# Finding a wanted effective hole mass among crystals of two elements

Using PBE+D3(BJ) in SIESTA, the effective hole mass is calculated for candidates from a set of 8 crystals of two elements, one after another, until one reaches 0.27 mₑ within 0.04 mₑ.

For each candidate, the minimum direct gap has already been calculated. These values are given in the table that follows.

| candidate | structure | minimum direct gap (eV) |
|---|---|---|
| Se5S | C2 | 0.6 |
| Sb2Se3 | Pnma | 0.9 |
| BP | zinc blende | 3.4 |
| AlSb | zinc blende | 1.6 |
| Na2Te3 | Cmce | 0.6 |
| AlN | wurtzite | 4.3 |
| SiO2 | rutile | 5.0 |
| BaCl2 | fluorite | 6.0 |

For crystals of two elements, earlier results show a general trend: where the minimum direct gap is larger, the effective hole mass is mostly larger. This trend guides the choice.

1. Starting with BaCl2, the search obtains an effective hole mass of 1.17 mₑ.
2. The value exceeds the target. The next choice is AlSb, which has a smaller minimum direct gap of 1.6 eV, and the calculation gives 0.18 mₑ.
3. This is too low, so the next candidate should have a larger minimum direct gap: BP, with 3.4 eV. It gives 0.29 mₑ.

This is close enough to the target of 0.27 mₑ, and the search among the crystals ends here.